Band gap of SiGeN2O (Cm) as a function of strain along [001] under uniaxial stress

At what strain along [001] under uniaxial stress does the band gap of SiGeN2O (Cm) come to 5.929 eV, within 0.010 eV? To answer this, we carried out GLLB-SC calculations with GPAW 26.7.0. The geometries entering these calculations come from a prior relaxation with PBEsol. The setting can take only the values -2.4, -1.2, 0, +1.2 and +2.4 %, and no other values were available for the calculations.

At 0 %, the first calculation yields 5.869 eV. The result is too low, but with only one point the direction of change is unknown. A second run at +2.4 % gives 5.667 eV.

A straight line through the last two runs reaches the target at about -0.7 %. The nearest available setting is -1.2 %, which gives 5.923 eV. This value is close enough to the target of 5.929 eV, and no further runs are needed.

The following table gives the complete list of runs, kept in the order in which they were done.

```
strain (%)  band gap (eV)
0                   5.869
2.4                 5.667
-1.2                5.923
```